## Search of crystals that contain gold by effective electron mass

Among 9 crystals that contain gold, which one has an effective electron mass of 1.22 mₑ, within 0.03 mₑ? Calculations with mBJ in VASP check one candidate at a time. All structures had been relaxed with PBE first. That is a different method from the one used here.

Earlier calculations provide the band gap. The table shows it for each candidate.

```json
[
  {"candidate": "AlAuSe2", "structure": "P6_3/mmc", "band gap (eV)": 1.78},
  {"candidate": "CsAuF2", "structure": "R-3m", "band gap (eV)": 1.75},
  {"candidate": "AlAuS2", "structure": "P6_3/mmc", "band gap (eV)": 2.50},
  {"candidate": "Al2Au2TeSe3", "structure": "C2", "band gap (eV)": 1.50},
  {"candidate": "GaAuGeSe4", "structure": "I-4", "band gap (eV)": 1.22},
  {"candidate": "ScAuF4", "structure": "R-3m", "band gap (eV)": 2.40},
  {"candidate": "CsAu3S2", "structure": "P-3m1", "band gap (eV)": 3.02},
  {"candidate": "KLi2AuO2", "structure": "I4mm", "band gap (eV)": 4.00},
  {"candidate": "CsLiAu2S2", "structure": "C2/m", "band gap (eV)": 3.13}
]
```

Earlier results for crystals that contain gold show that a larger band gap mostly goes with a larger effective electron mass. We use this to choose. We begin with Al2Au2TeSe3 and get 0.20 mₑ. That is too low. So a crystal with a larger band gap is next: KLi2AuO2, with 4.00 eV. It gives 1.20 mₑ. This crystal matches the target. The search ends.